# Finding the biaxial strain in the (001) plane that gives TiO2 (Fd-3m) its wanted in-plane stress

The task: find the biaxial strain in the (001) plane that gives TiO2 (Fd-3m) an in-plane stress of -0.54 GPa, within 0.10 GPa. We use MACE-MPA-0 in MACE 0.3.16. The available runs use -2.4, -1.2, +1.2 and +2.4 %, and nothing lies in between.

The search begins at +2.4 %, which gives 1.21 GPa. So far the value is too high. We know that more stretching needs more tensile stress. This points to +1.2 % as the next setting, and it yields 0.59 GPa. Drawing a straight line through the last two results, we expect the target at about -1.0 %. The closest setting we can use is -1.2 %, which yields -0.47 GPa. This lies within the tolerance, so the search stops after three runs.